Using PBEsol in Quantum ESPRESSO 7.5, we searched for the biaxial strain in the (001) plane giving a volume per atom of 10.49 Å³ for FeCo3 (Cmmm), to within 0.03 Å³. Only the settings -2.4, -1.2, 0, +1.2 and +2.4 % were accessible to the calculations.

The search began at +1.2 %, with a result of 10.80 Å³. The result so far was too high. It is known that stretching a crystal usually gives it more volume, so -1.2 % was chosen next and gave 10.47 Å³. That result lay close enough to the target of 10.49 Å³, so no further runs were made.